Biaxial strain in the (0001) plane and the minimum direct gap of Sc2AlInO6 (R3)

At which biaxial strain in the (0001) plane does the minimum direct gap of Sc2AlInO6 (R3) come to 3.24 eV, within a tolerance of 0.03 eV? This is established through calculations with PBE using VASP 6.6.1. The set of permitted settings comprises -2, -1, 0, +1 and +2 % and nothing beyond these.

An initial calculation at +2 % yields 3.06 eV. Because the initial run employed an extreme setting and its result fell short of the target, the search can continue in one direction only. The setting 0 % is taken next and yields 3.46 eV. A straight line fitted to the last two values meets the target at approximately +1.1 %. The run at +1 %, the setting closest to this estimate, returns 3.26 eV. This agrees with the target within the tolerance, so no further calculation is required.